Calculations with PW91 in VASP are used to search 8 crystals of space group Amm2. The target is a density of 8.3 g/cm³, with a tolerance of 0.2 g/cm³. One candidate is calculated at a time. The table gives the mean atomic mass of each candidate. These values are known in advance.

```
candidate,mean atomic mass (u)
Sn7C,105.4
Pb7C,182.8
Zr3Ru2WSi3,82.7
KNbO3,36.0
SiGe7,67.1
Ge7C,65.1
TaWSi3Ge,86.9
KLaHf2O6,63.1
```

We draw on earlier results for crystals of space group Amm2. In these, a higher mean atomic mass usually comes with a higher density. The search is guided accordingly.

The starting candidate is TaWSi3Ge. The value obtained is 9.8 g/cm³. Too high. We move to a lower mean atomic mass and select KLaHf2O6, with 63.1 u. There the value is 7.4 g/cm³. A straight line through the two latest results suggests a mean atomic mass of about 72.0 u. Since SiGe7 lies nearest, at 67.1 u, it is calculated next. The value is 4.7 g/cm³. This result for SiGe7 runs against the rule of thumb. Other factors besides the mean atomic mass play a part. The search proceeds. With the result too low, the next pick was Zr3Ru2WSi3, whose mean atomic mass was higher at 82.7 u. It gave 8.4 g/cm³. For Zr3Ru2WSi3, the result of 8.4 g/cm³ is acceptable. The search is complete.